# Matching a target formation energy among crystals of space group R3m

Among 11 crystals of space group R3m, which one comes to a formation energy of -1.028 eV/atom, within 0.040 eV/atom? To find out, rev-vdW-DF2 calculations are run in Quantum ESPRESSO, one crystal at a time.

The mean nearest-neighbour distance of each candidate is known from earlier calculations:

```
candidate   mean nearest-neighbour distance (Å)
GePbTeC                                    2.30
SrPbAsI                                    3.08
Sc2GeTe4                                   2.85
SrPbSbI                                    3.20
BiSbS3                                     2.76
SrPbPI                                     3.02
Ge2BiSbTe5                                 2.97
SiP                                        2.28
GaGe2BiTe5                                 2.91
SnPbTeSe2                                  2.87
PdBrCl                                     2.57
```

Earlier results for crystals of space group R3m show that those with a larger mean nearest-neighbour distance mostly have a lower formation energy. This guides the choice of the next candidate.

First calculated: BiSbS3, giving -0.400 eV/atom. That is above the target, so the next candidate has a larger mean nearest-neighbour distance: SrPbSbI, at 3.20 Å. It gives -1.043 eV/atom. So this crystal meets the target -1.028 eV/atom, and no further candidates need to be checked.